I want the pressure at which the density of MgZn4S5 (R3m) reaches 3.847 g/cm³, within 0.030 g/cm³. I calculate it with LDA in VASP. I can only run the calculation at 0, 4, 8 and 16 GPa.

The first run, at 8 GPa, gives 4.176 g/cm³.

So far the result is too high. I know that pressure raises the density. That points to 0 GPa, and there I got 3.844 g/cm³.

That meets the target of 3.847 g/cm³, and I end the search.

An interpolation between runs puts 3.847 g/cm³ at about 0.07 GPa.